## Search over biaxial strain in the (010) plane for a set volume per atom in Al7Co2Ni5 (P2/m)

Calculations with MACE-MPA-0, run in MACE, are used to find the biaxial strain in the (010) plane at which Al7Co2Ni5 (P2/m) has a volume per atom of 12.16 Å³ to within 0.02 Å³. No settings other than -1.2, 0, +1.2 and +2.4 % are available for calculation.

Starting at 0 % gives 11.89 Å³. +2.4 % is chosen next because the value is too low and stretching a crystal usually gives it more volume. It gives 12.15 Å³. That meets the target of 12.16 Å³ within the tolerance, and the search stops after two runs.